Screening films that contain oxygen for a target ionisation energy

This workflow searches 10 films that contain oxygen for an ionisation energy of 8.269 eV, accepting results within 0.080 eV. Each candidate is calculated in turn with r2SCAN in VASP 6.6.1.

Each candidate's mean nearest-neighbour distance has already been calculated. The values are summarised in the table below.

| candidate | crystal structure | film | mean nearest-neighbour distance (Å) |
|---|---|---|---|
| NbVO4(100) | P-42_1m | 4.7 Å | 1.86 |
| ZnCdO2(11-20) | P3m1 | 6.8 Å | 1.97 |
| NaSbO3(100) | Pnma | 11.0 Å | 2.01 |
| HfNbNO3(100) | P2_1 | 5.0 Å | 1.95 |
| SnO2(0001) | P3_221 | 8.3 Å | 1.95 |
| HfMoO5(010) | Cm | 7.7 Å | 1.85 |
| Ta2ZnO6(001) | P4_2/mnm | 13.7 Å | 1.92 |
| LaLuO3(11-20) | P3m1 | 3.7 Å | 2.15 |
| SiO2(110) | rutile | 14.8 Å | 1.74 |
| LuVO4(001) | I4_1/a | 8.2 Å | 1.81 |

For films that contain oxygen, earlier calculations indicate that a lower ionisation energy mostly accompanies a larger mean nearest-neighbour distance. The candidates are ranked accordingly.

We begin with NaSbO3(100), which gives 6.480 eV.

As the value falls short of the target, a crystal with a smaller mean nearest-neighbour distance is chosen next. This is HfMoO5(010), at 1.85 Å, and the result is 7.313 eV.

Too low. The next choice is SiO2(110), whose mean nearest-neighbour distance of 1.74 Å is smaller, and it yields 8.255 eV.

This crystal meets the target of 8.269 eV, which concludes the search after three runs.